Which of the crystals of four elements has the wanted maximum zone-centre phonon frequency without LO shift

We look for a crystal with a maximum zone-centre phonon frequency without LO shift of 322.96 cm⁻¹, allowing 20.00 cm⁻¹, among 12 crystals of four elements. One candidate at a time is calculated with SevenNet-0 in SevenNet.

The table below lists the bulk modulus of each candidate, taken from earlier calculations.

| candidate | bulk modulus (GPa) |
|---|---|
| Al4AgPtRu2 (R-3m) | 170.94 |
| CoPtSiGe (Pmc2_1) | 137.37 |
| FePbCO2 (P4/mmm) | 92.13 |
| Zn6Hg2SeS7 (P3m1) | 60.96 |
| Sc2Zn2CdO6 (R3m) | 135.31 |
| ZnGa4CdO8 (C2/m) | 173.77 |
| In3Cu2Au2Sn (Pmm2) | 65.18 |
| YAgSO (R3m) | 72.64 |
| Al2Ga3Sb4As (Cm) | 46.46 |
| MgCd2NiO4 (P3m1) | 92.70 |
| Sn2Te2SeS (C2/m) | 21.42 |
| Zr2TiWSi4 (Pm) | 145.83 |

For crystals of four elements, previous results suggest a simple guide: where the bulk modulus is higher, the maximum zone-centre phonon frequency without LO shift is mostly higher as well. The candidates are picked with this in mind. First calculated is Al2Ga3Sb4As, and the result is 294.46 cm⁻¹. That is too low, so the next candidate has a higher bulk modulus: Zn6Hg2SeS7, with 60.96 GPa. It gives 301.87 cm⁻¹. A linear estimate through the last two results gives a bulk modulus of about 102.23 GPa. Next is MgCd2NiO4, with 92.70 GPa, the closest among the remaining candidates. The result is 501.50 cm⁻¹. A linear estimate from the last two results places the target near a bulk modulus of 64.31 GPa. The closest remaining candidate is In3Cu2Au2Sn, at 65.18 GPa. It gives 162.17 cm⁻¹. Joining the last two results by a straight line, the target falls at a bulk modulus of roughly 78.22 GPa. Among those left, YAgSO with 72.64 GPa is nearest, and its result is 322.92 cm⁻¹. That is within the tolerance of the target, and this crystal is the one we wanted.